## Screening crystals of space group Pmm2 that contain nitrogen by density

The question here is which of 13 crystals of space group Pmm2 that contain nitrogen has a density of 12.3 g/cm³, within 0.4 g/cm³. We calculate the density one candidate at a time, with PBEsol in VASP 6.6.1.

The table below lists the mean atomic mass of each candidate, which is already known.

```json
[
  {"candidate": "TaWN2", "mean atomic mass (u)": 98.2},
  {"candidate": "TaMoCN", "mean atomic mass (u)": 75.7},
  {"candidate": "Nb2CrWN4", "mean atomic mass (u)": 59.7},
  {"candidate": "ZrHf3CN3", "mean atomic mass (u)": 85.1},
  {"candidate": "ZrTiMo2N4", "mean atomic mass (u)": 48.4},
  {"candidate": "HfTiMo2N4", "mean atomic mass (u)": 59.3},
  {"candidate": "ZrTiCr2N4", "mean atomic mass (u)": 37.4},
  {"candidate": "AlGaAsN", "mean atomic mass (u)": 46.4},
  {"candidate": "ZrTiW2N4", "mean atomic mass (u)": 70.3},
  {"candidate": "ZrTiTa2N4", "mean atomic mass (u)": 69.6},
  {"candidate": "HfW3C2N2", "mean atomic mass (u)": 97.8},
  {"candidate": "Cr2WMoN4", "mean atomic mass (u)": 55.0},
  {"candidate": "Al6As4PN", "mean atomic mass (u)": 42.2}
]
```

Earlier results for crystals of space group Pmm2 that contain nitrogen show that those with a higher mean atomic mass mostly have a higher density. This guides which candidate to try next. First up is ZrTiW2N4. The calculation gives a density of 11.4 g/cm³. Below target. Going to a higher mean atomic mass, we calculate TaMoCN (75.7 u) and get 12.0 g/cm³. This is the crystal we were looking for, and the search ends here.